This search looks for the biaxial strain in the (11-20) plane that gives Hf3Mo3Sn2 (R32) a density of states near the Fermi level of 1.021 states/eV per atom, with a tolerance of 0.003 states/eV per atom. All runs use PBEsol in Quantum ESPRESSO 7.5. The available settings are limited to -2.4, -1.2, 0, +1.2 and +2.4 %.

The first run, at 0 %, gives 0.981 states/eV per atom. With the result too low and only one run so far, a second is made at +1.2 %: 1.013 states/eV per atom. Continuing in the same direction, the next run at +2.4 % gives 1.021 states/eV per atom. This meets the target of 1.021 states/eV per atom within the tolerance, and the search stops after three runs.